Problem: determine the biaxial strain in the (001) plane that gives Al4CoNi3 (P4/mmm) a strain normal to the plane of -1.95 % ± 0.20 %. Method: PBEsol, as run in VASP. The admissible settings are -1.5, -0.75, +0.75 and +1.5 %, and no values between them are computed.

At -0.75 %, the starting point, the result is 1.10 %.

The value so far is too high. Since a crystal that is stretched in a plane usually gets thinner across it, the next setting is +1.5 %, which gives -1.85 %. This meets the target of -1.95 % within the tolerance. The search is complete.